**Candidates for a target defect formation energy among gallium vacancies**

Candidates: 9 gallium vacancies. The defect formation energy of each is calculated in turn with PBE in VASP 6.6.1 until one reaches 3.687 eV within 0.100 eV.

Candidate outward shifts of the neighbours from earlier calculations are tabulated below.

| candidate | crystal structure | defect | mean outward shift of neighbours (Å) |
|---|---|---|---|
| AlGa4InN6 | P3m1 | Ga vacancy (site 2 of 4), cell of 35 atoms | 0.3 |
| Ga3As2P | P3m1 | Ga vacancy (site 6 of 6), cell of 35 atoms | -0.3 |
| GaInN2 | P3m1 | Ga vacancy, −1% biaxial strain in the (0001) plane, cell of 35 atoms | 0.3 |
| GaInO3 | R32 | Ga vacancy, cell of 39 atoms | 0.2 |
| Al2Ga3InN6 | P3m1 | Ga vacancy (site 2 of 3), cell of 35 atoms | 0.2 |
| AlGa3AsP3 | R3m | Ga vacancy (site 3 of 3), cell of 31 atoms | 0.0 |
| Al5Ga2 | R-3m | Ga vacancy, cell of 27 atoms | 0.0 |
| Sc3GaC | Pm-3m | Ga vacancy, cell of 34 atoms | 0.1 |
| AlGa4As5 | R3m | Ga vacancy (site 1 of 4), cell of 29 atoms | -0.2 |

For gallium vacancies, earlier results show that those with a larger outward shift of the neighbours mostly have a higher defect formation energy. The next candidate is chosen on this basis.

1. Candidate 1: the Ga vacancy in GaInN2. Result: 6.670 eV.
2. Since the value exceeds the target, the Ga vacancy in Sc3GaC is chosen next for its smaller outward shift of the neighbours of 0.1 Å. Result: 3.656 eV.

This crystal satisfies the requirement, so no further candidates are checked. Total: two runs.